Selecting a crystal by band gap on the k-point mesh from among crystals of space group P4_2nm

Which of the 10 crystals of space group P4_2nm has a band gap on the k-point mesh of 3.0 eV, to within 0.1 eV? The band gap on the k-point mesh is calculated for one candidate at a time with PBE+U in VASP. Gaps under 0.1 eV are given as zero. Each candidate's formation energy has already been calculated. The values are summarised in the table below.

```
candidate	formation energy (eV/atom)
LiMnCrF6	-3.08
MnCoHgF6	-2.33
InFeF6	-2.72
GaTlFeF6	-2.56
Na2Zn2Co4O7	-1.43
NaMnCuF6	-2.52
VFeRuO6	-1.84
V2SbO6	-2.32
LiVFeF6	-3.03
MnNiCuF6	-2.36
```

Earlier results for crystals of space group P4_2nm show that those with a higher formation energy mostly have a smaller band gap on the k-point mesh, and this guides the choice of the next candidate.

1. The search starts with MnCoHgF6. Its band gap on the k-point mesh comes out at 1.3 eV.
2. As the value falls short of the target, a crystal with a lower formation energy is chosen next. This is LiVFeF6, at -3.03 eV/atom, and the result is 2.3 eV.
3. Too low. The next choice is LiMnCrF6, whose formation energy of -3.08 eV/atom is lower, and it yields 3.0 eV.

This is the crystal the search was looking for, so it ends here.